Here's the question. We have 11 films with (100) faces. Which one has an ionisation energy of 4.42 eV, within 0.10 eV? We calculate the ionisation energy with AM05 in SIESTA, one candidate at a time.

Here is what earlier calculations give for the mean nearest-neighbour distance of each candidate.

| candidate | crystal structure | film | mean nearest-neighbour distance (Å) |
|---|---|---|---|
| AlGa3O6(100) | – | 12 Å, Al at the surface | 1.87 |
| ZrHfO4(100) | P2_1 | 10.1 Å | 2.05 |
| Cs5Sr2Sb3(100) | I4/mmm | 11.7 Å | 3.58 |
| SrZnNF(100) | P4/nmm | 7.3 Å | 2.17 |
| Zn5TeSe2S2(100) | I-4m2 | 4.0 Å | 2.36 |
| TiSnO4(100) | I-4m2 | 7.8 Å | 1.93 |
| Si3Sn2C(100) | Imm2 | 11.2 Å | 2.16 |
| BaIF(100) | P4/nmm | 6.9 Å | 2.89 |
| NbCuO3(100) | C2/m | 10.2 Å | 1.86 |
| Ga2O3(100) | – | 12 Å, Ga at the surface | 1.88 |
| Ga3InO6(100) | – | 12 Å, In at the surface | 1.90 |

Here is a useful trend. Among films with (100) faces, when the mean nearest-neighbour distance is larger, the ionisation energy is mostly lower. Earlier results show this. We follow it.

1. We start with SrZnNF(100). Its ionisation energy comes out at 4.25 eV.
2. Below target. Next is Si3Sn2C(100), whose mean nearest-neighbour distance is smaller, at 2.16 Å. We get 4.49 eV.

This crystal fits. The search ends here.